Using r2SCAN in GPAW, we calculate the effective electron mass of 14 crystals of four elements one by one until one reaches 0.594 mₑ within 0.020 mₑ. Previous calculations supply the minimum direct gap for each candidate, listed here.

\begin{tabular}{lr}
\hline
candidate & minimum direct gap (eV) \\
\hline
Sc3Al2InN6 (Pmm2) & 1.436 \\
BaZr2PbO6 (Amm2) & 4.352 \\
Al2PbB2O7 (R32) & 5.158 \\
CaTiSO2 (P4/mmm) & 1.620 \\
AlGaAg2Te4 (I-4) & 1.170 \\
MgSc2SnO6 (Imm2) & 2.186 \\
MgZnAl4O8 (Cm) & 4.114 \\
AlGaInN3 (Imm2) & 1.601 \\
AlGa2SbAs2 (Cm) & 1.054 \\
ScTaPb2O6 (Fm-3m) & 3.038 \\
MgZn4CdO6 (P2/m) & 1.671 \\
Ba2SrTi3O9 (Pmm2) & 2.638 \\
ZnBeSn2As4 (I-4) & 0.796 \\
ZnCdSn4O10 (Amm2) & 1.511 \\
\hline
\end{tabular}

The choice follows a trend in earlier results for crystals of four elements: a larger minimum direct gap usually comes with a larger effective electron mass.

We begin with AlGa2SbAs2, which gives 0.075 mₑ.

The result falls short of the target. We therefore pick Ba2SrTi3O9, whose minimum direct gap is larger at 2.638 eV, and obtain 0.648 mₑ.

A linear estimate from the last two results suggests a minimum direct gap of about 2.489 eV. Among those left, MgSc2SnO6 is closest with 2.186 eV. Its result is 0.443 mₑ.

The search rule, applied to the results so far, puts the minimum direct gap of the wanted crystal between 2.186 eV and 2.638 eV. No remaining candidate has a minimum direct gap in that window, so the screening stops here. The nearest value comes from Ba2SrTi3O9, with 0.648 mₑ.